Matching a target density in SiGe (zinc blende) through the biaxial strain in the (001) plane

The question is at which biaxial strain in the (001) plane the density of SiGe (zinc blende) reaches 3.951 g/cm³, within 0.008 g/cm³. I answered it with calculations using r2SCAN in VASP 6.6.1. Runs were only possible at -2.25, -1.5, -0.75 and 0 %, so the answer is limited to those points.

Starting at 0 %, the result is 3.926 g/cm³. Here the physics helps: stretching a crystal usually lowers its density. With the current value too low, the search moves to -0.75 %, giving 3.965 g/cm³. Neither -0.75 % nor 0 % gets within tolerance, although 3.951 g/cm³ lies between their results and no setting sits between them. Best of the two is -0.75 % with 3.965 g/cm³. Linear interpolation suggests the target corresponds to about -0.48 %.